# Finding the biaxial strain in the (001) plane that gives MgS (rock salt) the wanted strain normal to the plane

The question is at which biaxial strain in the (001) plane the strain normal to the plane of MgS (rock salt) reaches 0.3 %, within 0.1 %. I answer it with PBEsol calculations in CP2K 2026.2. The settings open to me are -1.5, -0.75, +0.75 and +1.5 %. Nothing in between can be run.

Starting point: +0.75 %, with a result of −0.3 %. It is known that a crystal that is stretched in a plane usually gets thinner across it. The value I have is too low, so I stepped to −1.5 % on the appropriate side and obtained 0.7 %. From the last two runs, a linear estimate points to about −0.60 %, so I chose −0.75 % as the nearest available setting. It gives 0.3 %. This value is acceptable, and I stopped the search.